### Candidate search for a given density among crystals of three elements

14 crystals of three elements are candidates. Goal: density 8.240 g/cm³ within 0.300 g/cm³. The density of each is computed in turn with r2SCAN in the unnamed plane-wave code. The mean atomic mass of each candidate is already known:

| candidate | structure | mean atomic mass (u) |
|---|---|---|
| Al5As4P | Cm | 47 |
| Cd3Hg2Te5 | R3m | 138 |
| LiY6Sc | P-6m2 | 73 |
| YRh2Ge2 | I4/mmm | 88 |
| ZrHfC2 | R-3m | 73 |
| NaBiO3 | R-3c | 56 |
| GaB4As5 | Cm | 49 |
| B2PN | P-4m2 | 17 |
| Al2PN | R-3m | 25 |
| ZnPbO2 | P2_1/m | 76 |
| Cu2AgIr | I-4m2 | 107 |
| K2NiCl4 | P4/mmm | 40 |
| HfMo2N | Cmmm | 96 |
| ScZrAg6 | P-6m2 | 98 |

For crystals of three elements, earlier results indicate that mean atomic masses and densities mostly rise together. Candidates are chosen accordingly.

The first candidate is Cu2AgIr, with a density of 12.979 g/cm³.

Above target. NaBiO3, whose mean atomic mass is lower at 56 u, gives 7.051 g/cm³.

The value is too low. LiY6Sc, with a higher mean atomic mass of 73 u, comes next and gives 3.961 g/cm³.

LiY6Sc moves the value away from the target. The rule of thumb fails here, and mean atomic mass is not the only factor. The search continues. With the value too low, the next candidate is HfMo2N, with a higher mean atomic mass (96 u). It yields 10.987 g/cm³.

Linear estimate: target at mean atomic mass ≈ 87 u. The closest remaining candidate, YRh2Ge2 at 88 u, gives 8.400 g/cm³.

This is the crystal that was sought. The search ends.